## Searching crystals that contain tantalum for a target band gap

This search asks which of 10 crystals that contain tantalum has a band gap of 2.2 eV, within 0.1 eV. We calculate the band gap with PBE in VASP, one candidate at a time.

Earlier calculations supply these values of the mean nearest-neighbour distance for the candidates:

| candidate | mean nearest-neighbour distance (Å) |
|---|---|
| TaWMo (P3m1) | 2.769 |
| Li2TaNbO6 (P4mm) | 1.942 |
| TaNO (C2/m) | 1.958 |
| Ta2CO (P-6m2) | 2.251 |
| LuScTa2O8 (P2) | 1.976 |
| Ta2Co3Ag (R-3m) | 2.579 |
| Ba2ScTaO6 (Amm2) | 2.166 |
| LiTaAlBiO6 (P4mm) | 2.009 |
| Ti2Ta2CN3 (Pmm2) | 2.150 |
| TaMoC2 (P4/mmm) | 2.213 |

For crystals that contain tantalum, earlier results link a larger mean nearest-neighbour distance to a smaller band gap in most cases, and the choice of the next candidate follows this trend. First, we calculate Ta2Co3Ag and obtain 0.0 eV. The result falls short of the target. We pick Ti2Ta2CN3, with a smaller mean nearest-neighbour distance of 2.150 Å, and obtain 0.0 eV. To raise the value, the next candidate is TaNO, with a smaller mean nearest-neighbour distance of 1.958 Å. It gives 2.2 eV. That matches the target of 2.2 eV within the tolerance, and the search ends after three runs.